The question is which of 12 crystals that contain titanium has an effective hole mass of 0.48 mₑ, within 0.05 mₑ. The effective hole mass is calculated for one candidate at a time with GLLB-SC in GPAW. Prior to these calculations, the structures were relaxed with PBE+D3(BJ).

For reference, minimum direct gap is listed below for all candidates, taken from calculations made earlier.

| candidate | structure | minimum direct gap (eV) |
|---|---|---|
| TiBr2F2 | Cmmm | 1.87 |
| Zr3TiSe4S4 | P3m1 | 0.80 |
| TiSnS4 | P3m1 | 1.30 |
| Zr2TiSe3S3 | R3 | 1.24 |
| TiSnSe2S2 | P3m1 | 0.79 |
| TiSn2SeS5 | P3m1 | 0.79 |
| TiSn4S10 | P-3m1 | 1.31 |
| Ti2CO2 | I-4m2 | 1.94 |
| Hf2TiSe3S3 | P3m1 | 0.73 |
| ZrHf2TiS8 | P2/m | 1.02 |
| ZrTiSn2S8 | P2 | 0.96 |
| ZrTiS4 | P3m1 | 1.10 |

Previous calculations on crystals that contain titanium mostly show a larger effective hole mass for those with a larger minimum direct gap. The search was guided accordingly.

A first calculation for TiSn4S10 yields 1.53 mₑ. Too high a value is found, so the search moves to a smaller minimum direct gap. For TiSnSe2S2, with 0.79 eV, 0.26 mₑ is obtained. The value lies below the target, and a candidate with a larger minimum direct gap is taken: ZrTiSn2S8 (0.96 eV), which gives 0.64 mₑ. The linear estimate from the last two results is a minimum direct gap of about 0.89 eV. The remaining candidate nearest to that is Zr3TiSe4S4, at 0.80 eV, and it gave 0.35 mₑ. Search outcome: no match. According to the guiding rule and the values computed so far, the wanted crystal should have a minimum direct gap in the range 0.80 eV to 0.96 eV. No candidate left untested falls within this range. The closest value, 0.35 mₑ, was given by Zr3TiSe4S4.